To find a shear modulus of 111.9 GPa, within 20.0 GPa, among 9 elemental crystals, I ran WC calculations in Quantum ESPRESSO 7.5 for one candidate after another. For each candidate, the mean nearest-neighbour distance from earlier calculations is as follows.

\begin{tabular}{lrr}
\hline
candidate & structure & mean nearest-neighbour distance (Å) \\
\hline
Au & fcc & 2.89 \\
La & fcc & 3.65 \\
Pd & fcc & 2.75 \\
C & Ia-3 & 1.46 \\
Y & fcc & 3.52 \\
V & bcc & 2.56 \\
Ni & fcc & 2.45 \\
C & P6\_3/mmc & 1.54 \\
W & bcc & 2.74 \\
\hline
\end{tabular}

Earlier results for elemental crystals show that those with a larger mean nearest-neighbour distance mostly have a lower shear modulus, and this is used to guide the choice of candidates.

The calculation for Pd, the first candidate, gives 55.1 GPa. Too low, so V was next, as its mean nearest-neighbour distance of 2.56 Å is smaller. The result was 33.2 GPa. The result for V moved away from the target, against the rule of thumb, so the mean nearest-neighbour distance is evidently not all that counts. Since the result is below the target, I chose a crystal with a smaller mean nearest-neighbour distance, namely Ni (2.45 Å), which gave 107.3 GPa. This is the crystal in question, and the search ends after three runs.